Aim: find the biaxial strain in the (110) plane at which Rb3Ca2Cl7 (I4/mmm) has a minimum direct gap of 4.997 eV, within 0.006 eV, using PBEsol in VASP 6.6.1. The only available settings are -2, -1, 0, +1 and +2 %.

First run at 0 %: 5.078 eV. The result is too high. To find the direction, a second run is made at +1 %, which gives 5.041 eV.

From the last two runs, a straight line points to about +2.2 %. Running at the nearest setting, +2 %, gives 4.999 eV. The target, 4.997 eV, is reached within tolerance, so the search ends here after three runs.